# Selecting from sodium-doped crystals that contain oxygen by change in volume per atom

This section searches 10 sodium-doped crystals that contain oxygen for a change in volume per atom of 2.989 %, with a tolerance of 0.100 %. We compute the change in volume per atom of one candidate after another with r2SCAN in the unnamed plane-wave code. Previous calculations provide the distance to the site's neighbours of all candidates, and the following table summarizes them.

| candidate | crystal structure | defect | mean distance to neighbours (Å) |
|---|---|---|---|
| Sr6TaO8 | Fm-3m | Na-doped, cell of 30 atoms | 2.6040 |
| RuO2 | P4_2/mnm | Na-doped, cell of 24 atoms | 2.1912 |
| SrCaTi2O6 | I-42m | Na-doped, cell of 40 atoms | 2.6744 |
| KPd2O3 | R-3m | Na-doped, cell of 48 atoms | 2.6347 |
| CaO | I4/mmm | Na-doped, +3% biaxial strain in the (001) plane, cell of 32 atoms | 2.5352 |
| MgAl2O4 | Cmcm | Na-doped, cell of 42 atoms | 2.2318 |
| CaGa2O4 | spinel | Na-doped, cell of 28 atoms | 2.1639 |
| KNbO3 | Amm2 | Na-doped, cell of 30 atoms | 2.8380 |
| SiO2 | P4_2/mnm | Na-doped, cell of 48 atoms | 2.0317 |
| CaRuO3 | P6_322 | Na-doped, cell of 30 atoms | 2.4079 |

The choice of the next candidate follows a trend seen in earlier results for sodium-doped crystals that contain oxygen: a larger distance to the site's neighbours mostly comes with a smaller change in volume per atom. We begin with Na-doped RuO2, which gives 2.485 %. Since the result falls short of the target, the next candidate has a smaller distance to the site's neighbours. We take Na-doped CaGa2O4 (2.1639 Å) and find −0.638 %. The result for Na-doped CaGa2O4 moves away from the target, against the rule of thumb, so the distance to the site's neighbours is not all that counts. We continue the search. Since the result falls short of the target, the next candidate has a smaller distance to the site's neighbours. We take Na-doped SiO2 (2.0317 Å) and find 3.034 %. The result meets the target of 2.989 %, so this crystal is the one sought.